I search for the pressure at which the mean nearest-neighbour distance of ZnHgSe2 (P3m1) comes to 2.4472 Å, accepting a deviation of 0.0030 Å. Each run is a Stillinger-Weber calculation in LAMMPS 22 Jul 2025. Runs are only possible at 0, 1.5, 3 and 4.5 GPa.

The first run, at 0 GPa, gives 2.5028 Å. With the value too high, I use the fact that pressure usually brings the atoms closer together and pick 3 GPa next. This gives 2.4646 Å. I draw a straight line through the last two results. It meets the target near 4.4 GPa, so I run at 4.5 GPa, the closest setting, and get 2.4493 Å. This satisfies the tolerance, so no further run is needed.